### Screening crystals of space group P2 by band gap

The task is to find which of 14 crystals of space group P2 has a band gap of 0.56 eV, within 0.10 eV. The band gap is calculated with PBEsol in the unnamed code, one candidate at a time.

The mean atomic mass is already known for all candidates. It is listed in the following table.

| candidate | mean atomic mass (u) |
|---|---|
| Ta3Mo3CN5 | 76 |
| ZrTaWMoSi8 | 65 |
| GaCuW2O8 | 52 |
| Zn6TeSe3S2 | 68 |
| TaNbIn2O8 | 53 |
| Na6WSnO8 | 36 |
| Hg2TeSe | 152 |
| ZrTi3O8 | 30 |
| Na6WGeO8 | 33 |
| HfTi2VO8 | 38 |
| Na6WSiO8 | 30 |
| Na6WPbO8 | 41 |
| ZrTaVSi6 | 55 |
| Zr2HfSi3O12 | 35 |

The choice is guided by what earlier results show for crystals of space group P2: a higher mean atomic mass usually comes with a smaller band gap.

Starting with ZrTaVSi6, we find a band gap of 0.00 eV. Too low. Following the rule of thumb, we choose Na6WPbO8, whose mean atomic mass of 41 u is lower, and find 1.83 eV. A linear estimate from the last two results places the target near a mean atomic mass of 51 u. The closest candidate left is GaCuW2O8, with 52 u. It yields 0.61 eV. This crystal is therefore the one we were looking for.